**Locating the share of Se replaced by S at which BeSe (zinc blende) reaches a target mean nearest-neighbour distance**

The aim is to find the share of Se replaced by S that brings the mean nearest-neighbour distance of BeSe (zinc blende) to 2.1791 Å, within 0.0070 Å. We answer this with PBE in the unnamed code. The available settings are limited to 0, 25, 50, 75 and 100 %.

The first run, at 75 %, gives 2.1350 Å. The result lies below the target, so we probe 100 % to see which way the value moves. This run gives 2.1114 Å. The last two runs define a straight line that meets the target at about 28 %. We therefore calculate at 25 %, the nearest option, which gives 2.1783 Å. This lies within the tolerance of the target, and the search ends here.